Target: a density of 3.40 g/cm³ for Te2H3C4NO (P-1), within 0.01 g/cm³. Variable: biaxial strain in the (010) plane. Method: rVV10 in the unnamed plane-wave code. Runs can be made only at -3, -1.5, 0 and +1.5 %. Settings in between cannot be run.

Start at 0 %. Result: 3.47 g/cm³. Because stretching a crystal usually lowers its density and the current value is too high, the next setting to try is +1.5 %. This yields 3.41 g/cm³. The target was 3.40 g/cm³. This result is within the tolerance, so the search ends.